## Screening crystals that contain aluminium for a target volume per atom

Using UPET with PET-OMAD-S, 12 crystals that contain aluminium are screened one at a time for a volume per atom of 15.1 Å³, within 0.6 Å³. The mean atomic mass of every candidate is already known and is listed below.

\begin{tabular}{lr}
\hline
candidate & mean atomic mass (u) \\
\hline
LuAl2InAs4 (P4/mmm) & 80.43 \\
AlIn2N3 (I-4m2) & 49.77 \\
Al5Cu (Pmmm) & 33.08 \\
Al2GaInSb2As2 (Fmm2) & 78.98 \\
ScAlB2N4 (R3m) & 18.70 \\
Al3As2P (Cc) & 43.63 \\
Na2LiAlF6 (Fm-3m) & 19.39 \\
Al3In2Sb2N3 (Cm) & 59.61 \\
La2Al4Cu3Ag3 (Amm2) & 75.00 \\
TiAlCoRh (P4mm) & 59.17 \\
Al3Ga5As5N3 (P3m1) & 52.89 \\
SrAlGe (P-6m2) & 62.41 \\
\hline
\end{tabular}

Guided by earlier results for crystals that contain aluminium, where a higher mean atomic mass mostly came with a larger volume per atom, the search picks candidates accordingly. Run 1: ScAlB2N4, with 8.9 Å³. That is too low, so a crystal with a higher mean atomic mass is next: Al3As2P, with a mean atomic mass of 43.63 u. It gives 22.0 Å³. A straight line through the last two results puts the target at a mean atomic mass of about 30.50 u. Of the remaining candidates, Al5Cu comes nearest (33.08 u), and it gives 15.2 Å³. That matches the target of 15.1 Å³, and the search ends after three runs.